Which of the films with (110) faces that contain germanium has the wanted ionisation energy

Using HSE06 in VASP, we calculate the ionisation energy of 10 films with (110) faces that contain germanium one by one until we find an ionisation energy of 4.235 eV within 0.100 eV. The crystal structures had been relaxed with PBEsol before these calculations. Previous calculations have already given the band gap of all candidates, summarised below.

```
candidate,crystal structure,film,band gap (eV)
SiGeO4(110),I4_1md,6.5 Å,4.83
SiGeSn(110),C2/m,"7.9 Å, H-capped",2.27
GeSnTe2(110),P4/mmm,12.2 Å,0.69
SiGe(110),zinc blende,"9.8 Å, H-capped",1.73
Si3Ge2(110),C2/m,"7.7 Å, H-capped",2.19
HfPtGe(110),half-Heusler,10.8 Å,0.33
GeS2(110),I-42d,9.8 Å,3.09
ZrPtGe(110),half-Heusler,10.8 Å,0.44
MgGeAs2(110),I-42d,6.3 Å,1.00
GeSn(110),zinc blende,"10.8 Å, H-capped",1.18
```

Earlier results for films with (110) faces that contain germanium show that those with a larger band gap mostly have a higher ionisation energy. We use this to decide which candidate to try next.

For SiGeSn(110), the first crystal we calculate, the ionisation energy is 5.325 eV. That is too high, so the next candidate has a smaller band gap: GeSn(110), with 1.18 eV. It gives 4.750 eV. The value exceeds the target, so GeSnTe2(110), with a smaller band gap of 0.69 eV, comes next and gives 4.329 eV. We have found the crystal we were looking for, after three runs.